For Al3As2P (I-4m2), a band gap of 2.05 eV is wanted, within 0.01 eV. The strain along [001] under uniaxial stress that gives it is found from HSE06@PBE calculations in GPAW. The crystal structures were relaxed beforehand with PBE. This is a different method. Runs are possible only at 0, +1.2, +2.4 and +3.6 %.

At 0 %, a first value of 2.15 eV is obtained.

Too high a value was returned by the first run. That run had been made at an extreme setting. For this reason the remaining candidates all lie on one side, and +2.4 % is taken next. The result is 2.05 eV. The target of 2.05 eV is therefore reached within the tolerance. The search stops here.